Target: a lattice parameter c of 8.3407 Å for Ba2HfTaO6 (P4/mmm), within 0.0020 Å. The setting varied is share of O replaced by N, and each run uses MACE-MPA-0 in MACE. The choice of setting is confined to 0, 3.33, 8.33 and 16.67 %.

The search starts at 8.33 %, which gives 8.3358 Å. The value is too low. With only one run the direction is unknown, so a second run follows at 3.33 %, giving 8.3416 Å. That meets the target of 8.3407 Å within the tolerance, and the search stops after two runs.